Finding the pressure that gives Sn (diamond) a desired lattice parameter a

To find out which pressure gives Sn (diamond) a lattice parameter a of 6.35 Å, within 0.01 Å, we carry out a series of LDA calculations in VASP. Calculations are available only at the following settings: 0, 1.5, 3 and 6 GPa.

The search opens with a run at 0 GPa, which gives 6.48 Å. With the result too high, we can rely on a simple physical fact: pressure usually shortens the lattice parameters. The setting that this suggests next is 1.5 GPa, and it gives 6.41 Å.

Drawing a straight line through the two most recent results, the target lies at roughly 2.8 GPa. At the nearest setting, 3 GPa, the result is 6.35 Å. This is within the tolerance, so the search ends here after three runs.